At which strain along [100] under uniaxial stress does the transverse strain of MnFeNi2P2 (Pmn2_1) reach 0.9 %, to within 0.1 %? Calculations with PET-OMat-S in UPET answer the question. The available runs cover -2, -1, +1 and +2 % and nothing in between.

The search opens at −1 %, where the result is 0.4 %.

It is known that a crystal that is stretched in one direction usually shrinks across it. With the current value too low, the search moves to −2 % and obtains 0.8 %.

This result falls inside the tolerance, and the search stops here.